At what biaxial strain in the (0001) plane does the in-plane stress of ZnSnN2 (R3m) reach 4.681 GPa, within 0.600 GPa? We answer this with PET-OMAD-S calculations in UPET. Calculations can only be run at the following settings: -2, -1, +1 and +2 %.

Starting at +2 %, we obtain 5.715 GPa. More stretching needs more tensile stress, as is well established. With the value too high, the search moves to -1 % and obtains -3.180 GPa. Between -1 % and +2 % the target must be crossed, so +1 % comes next. It gives 2.954 GPa. The target of 4.681 GPa is bracketed by +1 % and +2 %, which sit next to each other among the settings. Neither result is within the tolerance. +2 % is the nearer, at 5.715 GPa, and a straight line between the two reaches the target at about +1.6 %.